Which of these 15 crystals of three elements has a band gap of 1.956 eV, give or take 0.100 eV? We work through them one by one with HSE06@PBE runs in GPAW. Before these calculations, all structures had been relaxed with r2SCAN.

We already have the mean atomic mass for all candidates, listed here:

```
candidate     structure  mean atomic mass (u)
MgZnO2            Fd-3m                  30.4
ZrSeO      half-Heusler                  62.1
BePbS2             P3m1                  70.1
LiSbSe2            Pmmn                  71.7
Zr3Si3N8             R3                  33.6
Sr2PdO3            Immm                  54.9
AlSbO4           P3_121                  35.5
CsPt2Se3           R-3m                 126.7
Na2WO4           spinel                  42.0
MgCdO2           P4/mmm                  42.2
InAgS2           Pna2_1                  71.7
Zn6TeS5              C2                  56.7
Zn2BeS3            P3m1                  39.3
ZnSnO2             Imma                  54.0
AlInP2            I-42d                  50.9
```

Earlier work on crystals of three elements suggests a rule of thumb: where the mean atomic mass is higher, the band gap is mostly smaller. We follow it here. We started with Na2WO4. Its band gap comes out at 6.731 eV. The last result is above the target, so the search moves to a higher mean atomic mass. CsPt2Se3, with 126.7 u, gives 1.763 eV. Too low, so we chose LiSbSe2, with a lower mean atomic mass of 71.7 u. It gives 0.565 eV. Not what the rule of thumb predicted: LiSbSe2 is further off. Mean atomic mass isn't everything here. On to the next. As the result is below the target, AlInP2 was chosen next for its lower mean atomic mass (50.9 u). This gives 2.348 eV. Linear estimate: a mean atomic mass of about 55.5 u. The nearest remaining candidate is Sr2PdO3 at 54.9 u, which gives 1.944 eV. This one fits 1.956 eV within the tolerance, so the search ends here after five runs.